Volume per atom of Ag3Sn (Pmmn) as a function of biaxial strain in the (010) plane

Task: find the biaxial strain in the (010) plane at which Ag3Sn (Pmmn) has a volume per atom of 19.560 Å³, give or take 0.030 Å³. Each run uses PBE in VASP. The available settings are 0, +0.8, +1.6 and +2.4 %. No others can be run.

At 0 %, the starting point, the value is 19.417 Å³.

The current value is too low. It is known that stretching a crystal usually gives it more volume. This points towards +0.8 %, which gives 19.577 Å³. This meets the target of 19.560 Å³. We stop here.